# Searching crystals of two elements for a wanted refractive index at 589 nm with excitons

Problem: which of 11 crystals of two elements has a refractive index at 589 nm with excitons of 2.25, to within 0.03? We calculate the refractive index at 589 nm with excitons with HSE06+BSE in VASP 6.6.1, one candidate at a time. The structures used here were not relaxed with the same method: they had been relaxed with PBEsol beforehand.

The mean atomic mass is already known for every candidate and is listed below.

```
candidate  structure  mean atomic mass (u)
SiO2          C222_1                  20.0
SiO2           I-42d                  20.0
GeO2          rutile                  34.9
HfO2        P4_2/nmc                  70.2
SiO2          rutile                  20.0
SiO2          P3_221                  20.0
Ta2O5           Cmmm                  63.1
SiO2        fluorite                  20.0
SiO2        P4_12_12                  20.0
Lu2O3          P-3m1                  79.6
ZrO2        P4_2/nmc                  41.1
```

For crystals of two elements, earlier results suggest a simple rule: a higher mean atomic mass usually means a higher refractive index at 589 nm with excitons. We let this rule steer the search. We start with SiO2 (I-42d) and obtain 1.52. As the value falls short of the target, the next candidate is chosen with a higher mean atomic mass. This is HfO2 (70.2 u), which yields 2.23. So this is the crystal we were looking for.